Elastic constant C13 of crystals of space group I4/mmm: search for a target value

The aim is a crystal among 14 crystals of space group I4/mmm whose elastic constant C13 is 144.80 GPa, within 6.00 GPa. The elastic constant C13 is obtained with PBEsol in the unnamed plane-wave code for one candidate after another. Below is the formation energy of each candidate, taken from earlier calculations.

<table>
<tr><th>candidate</th><th>formation energy (eV/atom)</th></tr>
<tr><td>V2Al</td><td>-0.18</td></tr>
<tr><td>Li5BrCl4</td><td>-1.84</td></tr>
<tr><td>InCuPd2</td><td>-0.42</td></tr>
<tr><td>Sr2AlO4</td><td>-2.75</td></tr>
<tr><td>CoCu2</td><td>0.13</td></tr>
<tr><td>SrCu2S2</td><td>-0.96</td></tr>
<tr><td>LiNi8</td><td>0.03</td></tr>
<tr><td>La4InTe3</td><td>-1.32</td></tr>
<tr><td>YSc2AlN4</td><td>-1.66</td></tr>
<tr><td>Sc2Al4FeGe2</td><td>-0.58</td></tr>
<tr><td>WMo8</td><td>-0.01</td></tr>
<tr><td>Zr3RuN4</td><td>-1.32</td></tr>
<tr><td>CsAuO</td><td>-0.85</td></tr>
<tr><td>Hf2TiVN4</td><td>-1.65</td></tr>
</table>

For crystals of space group I4/mmm, earlier results link the formation energy to the elastic constant C13: where the formation energy is higher, the elastic constant C13 is mostly higher. The choice of candidates follows this. SrCu2S2 comes first and gives an elastic constant C13 of 53.64 GPa. The result falls short of the target. CoCu2, whose formation energy is higher at 0.13 eV/atom, follows and gives 154.28 GPa. By a straight line through the two latest results, the target lies near a formation energy of 0.03 eV/atom. The nearest remaining candidate is LiNi8, with 0.03 eV/atom, which gives 151.08 GPa. With the value too high, the next candidate is WMo8, with a lower formation energy (-0.01 eV/atom). It yields 177.97 GPa. WMo8 goes against the rule of thumb and moves away from the target. Other factors than the formation energy play a part, and the search goes on. Since the value is above the target, InCuPd2 is chosen for its lower formation energy of -0.42 eV/atom. Its result is 147.59 GPa. This is the crystal that was looked for, and the search ends.